The question is at which biaxial strain in the (10-10) plane the volume per atom of Al2Ga2In3P7 (R3m) reaches 21.809 Å³, within 0.070 Å³, and LDA calculations in VASP 6.6.1 are used to find it. The choice is restricted to -1.2, 0, +1.2 and +2.4 %, since those are the only settings at which runs can be made.

Starting at 0 %, the calculation yields 21.944 Å³.

At this point the result is too high. We know that stretching a crystal usually gives it more volume, so the search moves to −1.2 %, and that run gives 21.610 Å³. The target of 21.809 Å³ lies between the results for −1.2 % and 0 %, which are neighbouring settings, but neither result is within the tolerance. The closest is 0 % at 21.944 Å³, and a straight line between the two results would reach the target at about −0.5 %.